The ionisation energy of films that contain lanthanum: looking for a target value

Which of 13 films that contain lanthanum has an ionisation energy of 3.864 eV, within 0.090 eV? To find out, the ionisation energy was calculated for one candidate after another with PBEsol in the unnamed plane-wave code.

Values of the band gap from earlier calculations are available for all the candidates and are listed in the table.

\begin{tabular}{lrrr}
\hline
candidate & crystal structure & film & band gap (eV) \\
\hline
LaTaO4(110) & Cmc2\_1 & 11.4 Å & 3.95 \\
LaScO3(100) & Pnma & 11.5 Å & 3.61 \\
KLaTiO4(100) & P4/nmm & 7.6 Å & 2.97 \\
La3YO6(11-20) & P3m1 & 7.7 Å & 2.88 \\
La2MgHfSO5(11-20) & – & 11 Å, S at the surface & 3.05 \\
La5Bi5S2O18(001) & – & 10 Å, S at the surface & 0.30 \\
LaSO(110) & Cmce & 8.0 Å & 1.90 \\
LaAs2(001) & P2\_1/c & 10.2 Å & 0.20 \\
La2SeNF(110) & C2/m & 11.4 Å & 1.87 \\
KLaTi2O6(100) & I-42m & 5.5 Å & 3.13 \\
LaH3(110) & Fm-3m & 9.7 Å & 0.54 \\
LaZnPO(100) & P4/nmm & 12.0 Å & 1.03 \\
LaNbO4(110) & C2/c & 9.8 Å & 3.54 \\
\hline
\end{tabular}

For films that contain lanthanum, earlier results suggest that a larger band gap usually goes with a higher ionisation energy. This trend helped to decide which candidate to try next. I began with La2SeNF(110), which gives 4.522 eV. Since the result is too high, I moved to LaZnPO(100), whose band gap is smaller at 1.03 eV, and this gives 3.888 eV. This is within the tolerance, so this crystal is the one that was being looked for.